I want to find the biaxial strain in its plane at which ZrSnSe4 (single layer) has a work function of 5.82 eV, within 0.01 eV. For this I use PBE+SOC in GPAW 26.7.0. I should add that the structures themselves were relaxed earlier with PBEsol, not with the method used for these values. Runs are possible at -1.6, -0.8, 0, +0.8 and +1.6 %, and at no other settings.

At 0 % I obtain 5.77 eV. The result lies below the target, and a second run is needed to find the direction. At +1.6 % it comes out at 5.86 eV. If the value changed linearly, the target would be reached at about +0.89 %. The closest available setting is +0.8 %. It gives 5.82 eV. The result lies within the tolerance of the target, so I am done after three runs.